The aim is to determine at which strain along [100] under uniaxial stress the mean nearest-neighbour distance of Si2GeC (P-4m2) reaches 2.0466 Å, within 0.0008 Å. This is addressed with calculations at the PET-MAD-S 1.6 level in UPET 0.3.1. Calculations are available only at -3, -2, -1 and 0 %.

A first calculation at -1 % yields 2.0569 Å. Stretching a crystal usually moves its atoms apart, as is known. As the value so far is too high, the search continues with -3 %, which produces 2.0464 Å. This is within the tolerance of the target, and the search ends here. By interpolation between the runs, the exact target of 2.0466 Å would correspond to about -2.96 %.